**Screening crystals that contain sodium for a target maximum zone-centre phonon frequency without LO shift**

We sought, among 12 crystals that contain sodium, a crystal with a maximum zone-centre phonon frequency without LO shift of 142.44 cm⁻¹ to within 10.00 cm⁻¹. Candidates were calculated one after another with PBEsol using GPAW. For each candidate, the mean nearest-neighbour distance is already available from earlier calculations and is given in the table below.

| candidate | structure | mean nearest-neighbour distance (Å) |
|---|---|---|
| NaAuS | P6_3/mmc | 2.677 |
| CsNa2As | Heusler | 3.321 |
| NaCrS2 | R-3m | 2.506 |
| NaIF2 | R-3m | 2.116 |
| Cs2NaBiF6 | Fm-3m | 2.460 |
| Na2LiS3 | Amm2 | 2.449 |
| NaYAsBr | P4/mmm | 2.859 |
| NaLi3H4 | Pmmm | 2.048 |
| NaLiS2 | C2/m | 2.393 |
| NaTlI2 | P4/mmm | 3.497 |
| Na3Sb | Fm-3m | 3.223 |
| Na2InPb | F-43m | 3.257 |

The choice of candidates was guided by earlier results for crystals that contain sodium, in which a larger mean nearest-neighbour distance mostly goes with a lower maximum zone-centre phonon frequency without LO shift. The search started with Na2InPb, whose maximum zone-centre phonon frequency without LO shift comes out as 157.74 cm⁻¹. The value lies above the target. The next candidate, CsNa2As, has a larger mean nearest-neighbour distance of 3.321 Å and gives 139.23 cm⁻¹. Thus CsNa2As, with a result of 139.23 cm⁻¹, fulfils the target of 142.44 cm⁻¹.